We determine the biaxial strain in the (11-20) plane at which the mean nearest-neighbour distance of CaCu5 (P6/mmm) reaches 2.539 Å to within 0.001 Å, using PBEsol calculations performed with VASP 6.6.1. The available runs are restricted to settings of -0.5, 0, +0.5 and +1 %.

At -0.5 %, the first result is 2.528 Å. The current value is too low. As stretching a crystal usually moves its atoms apart, the appropriate next setting is +0.5 %, for which the calculation returned 2.543 Å. A linear estimate from the last two runs gives about +0.23 %. The nearest setting that can be used is 0 %, yielding 2.539 Å. The value thus meets the target of 2.539 Å within the stated tolerance, and the search ends here after three runs.